Using PET-OMat-S+D3(BJ) in UPET, we look for the biaxial strain in the (10-10) plane that gives Zn2BeS3 (P3m1) a lattice thermal conductivity at 300 K of 15.6 W/(m K), within 0.3 W/(m K). Calculations are available only at the following settings: 0, +1, +2 and +3 %.

We begin at +2 % and obtain 17.8 W/(m K).

This is too high, and a single run does not tell us in which direction to move, so a second run is made at +1 %. It gives 20.1 W/(m K).

By a linear estimate from the two latest runs the target lies at about +3.0 %, so the next run is made at +3 %, the nearest setting available. It gives 15.5 W/(m K).

With this result inside the tolerance, the search is complete. It took three runs.